Among 12 crystals that contain titanium, we want the one that reaches a formation energy of −0.48 eV/atom, within 0.03 eV/atom. We compute the formation energy with PET-OMat-S in UPET 0.3.1, one crystal after another.

Earlier calculations tell us the volume per atom of all the candidates. Let us write them down.

| candidate | volume per atom (Å³) |
|---|---|
| TiCoSi (Pnma) | 13.04 |
| Ti2CoAuP2 (Pmn2_1) | 14.19 |
| TiMnSb (P6_3/mmc) | 16.92 |
| Ti3TlC (Pm-3m) | 15.44 |
| ZrTi2NbB8 (Cmmm) | 9.21 |
| TiAl2Ru3 (P-3m1) | 13.94 |
| TiAlCu6 (Pmm2) | 12.62 |
| TiSi2 (fluorite) | 17.45 |
| Ti2NbN3 (I4/mmm) | 10.15 |
| HfTiSi2 (Pmm2) | 16.67 |
| TiNi3Ru3W (Pmm2) | 13.10 |
| TiW2 (CdI2 type) | 16.13 |

For crystals that contain titanium, earlier results tell us something useful: when the volume per atom is larger, the formation energy is mostly higher too. So we let the volume per atom steer the search.

Our first calculation, for TiSi2, gives a formation energy of 0.13 eV/atom. Since we're above the target, we try TiAl2Ru3, with its smaller volume per atom of 13.94 Å³. It gives −0.71 eV/atom. If we draw a straight line through the last two points, the target sits near a volume per atom of 14.90 Å³. The closest remaining candidate is Ti3TlC, at 15.44 Å³, and it gives −0.47 eV/atom. So this is the crystal we are looking for, and we stop after three runs.